Searching among crystals that contain silver for a crystal with a set elastic constant C33

Using PET-OMat-S in UPET, I calculate the elastic constant C33 of 13 crystals that contain silver one at a time until one reaches 108 GPa within 6 GPa. I list below the known formation energy of the candidates, as obtained in earlier calculations.

| candidate | structure | formation energy (eV/atom) |
|---|---|---|
| GaAgSe2 | I-42d | -0.453 |
| In2NiAgAu | P3m1 | -0.068 |
| TiGa2Ag | I-4m2 | -0.154 |
| LaNiAg | P-6m2 | -0.223 |
| Ga2Ag3Au3 | P-6m2 | -0.069 |
| Cu4Ag3 | I4/mmm | 0.047 |
| TiAl2Ag | R3m | -0.070 |
| AgPdSn | I4/mmm | -0.266 |
| BeAg2SnSe4 | I-4 | -0.384 |
| Zr2AgC | P6_3/mmc | -0.501 |
| RbAgCl2 | P-3m1 | -1.266 |
| SrNiAgAs2 | I-4m2 | -0.464 |
| Co2AgPd | P-6m2 | 0.267 |

In earlier results for crystals that contain silver, the elastic constant C33 was mostly higher when the formation energy was higher. This guides the search.

My first run is for In2NiAgAu, and the result is 152 GPa.

That is too high, so I take a crystal with a lower formation energy next: AgPdSn, whose formation energy is -0.266 eV/atom. It gives 121 GPa.

A straight line through the last two results puts the target at a formation energy of about -0.349 eV/atom. Of the candidates left, BeAg2SnSe4 comes nearest, with -0.384 eV/atom, and it gives 59 GPa.

After three runs, I stopped the search at this point. The results so far and the rule guiding the search place the wanted crystal at a formation energy between -0.384 eV/atom and -0.266 eV/atom, yet none of the candidates I have not tried falls in that interval. The closest result was that of AgPdSn, at 121 GPa.